### Strain along [001] under uniaxial stress needed for a given volume per atom in Zr2N (rutile)

Question: at which strain along [001] under uniaxial stress does the volume per atom of Zr2N (rutile) reach 15.85 Å³, within 0.01 Å³? Calculations with PBEsol in VASP 6.6.1 answer it. Only the settings 0, +1.2, +2.4 and +3.6 % are available for runs.

The search starts at 0 %, which gives 15.75 Å³. The result so far is too low. As stretching a crystal usually gives it more volume, the search moves to +2.4 %, which yields 15.94 Å³.

A linear estimate from the last two runs gives about +1.3 %. The next run uses the nearest setting, +1.2 %, and gives 15.85 Å³. The target 15.85 Å³ is met within the tolerance, and the search ends.